At what thickness of a film with (100) faces does the mean nearest-neighbour distance of ZrSO (P4/nmm) come to 2.293 Å, within 0.001 Å? To answer this, we carried out SevenNet-0+D3(BJ) calculations with SevenNet. Runs could be performed only at 3.6, 5.4, 7.2 and 9 Å.

We started at 9 Å, which gives 2.305 Å.

Because the first run was made at an extreme setting and its value came out too high, the search can move in one direction only. With 7.2 Å, the result is 2.294 Å.

With this, the target of 2.293 Å is met within the tolerance, and the search is finished after two runs.